# Finding the share of Si replaced by Fe that gives SiO2 (P4_12_12) a target lattice parameter c

At which share of Si replaced by Fe does the lattice parameter c of SiO2 (P4_12_12) come to 7.2615 Å, within 0.0100 Å? This was determined from PBEsol calculations in the unnamed code. Runs can only be performed at the following settings: 0, 6.25, 12.5 and 25 %.

The initial run was done at 12.5 % and yields 7.1170 Å.

This is too low, and from one run the direction to go is not known, so a second run is made at 25 %. It gives 7.2581 Å.

The run at 25 % gives 7.2581 Å, which is within the tolerance. The search is therefore complete after two runs.